Looking among crystals that contain indium for one with a given maximum zone-centre phonon frequency without LO shift

The aim is to find, among 9 crystals that contain indium, a crystal whose maximum zone-centre phonon frequency without LO shift is 161.8 cm⁻¹ to within 20.0 cm⁻¹. Each candidate is calculated in turn with PBE using GPAW 26.7.0.

The candidates and their mean nearest-neighbour distances, as obtained in earlier calculations, are as follows:

| candidate | structure | mean nearest-neighbour distance (Å) |
|---|---|---|
| In4As3P | P-43m | 2.625 |
| InAlN2 | P3m1 | 1.969 |
| Al3InAs4 | P-4m2 | 2.510 |
| ScInSn | half-Heusler | 2.998 |
| KInTe2 | I4/mcm | 3.067 |
| InBP2 | R3m | 2.136 |
| GaInS3 | R32 | 2.511 |
| AlInBAs3 | P3m1 | 2.330 |
| In2AsP | P-4m2 | 2.611 |

In earlier results for crystals that contain indium, those with a larger mean nearest-neighbour distance have mostly had a lower maximum zone-centre phonon frequency without LO shift, and this guides the choice here.

1. For the first candidate, GaInS3, the calculated maximum zone-centre phonon frequency without LO shift is 335.5 cm⁻¹.
2. Being too high, this calls for a candidate with a mean nearest-neighbour distance that is larger. In4As3P, at 2.625 Å, gives 282.6 cm⁻¹.
3. From a straight line through the last two points, the target should lie at a mean nearest-neighbour distance of around 2.885 Å. ScInSn, at 2.998 Å, is the closest of those left and gives 154.5 cm⁻¹.

This crystal fits the requirement, so no further candidates need to be checked.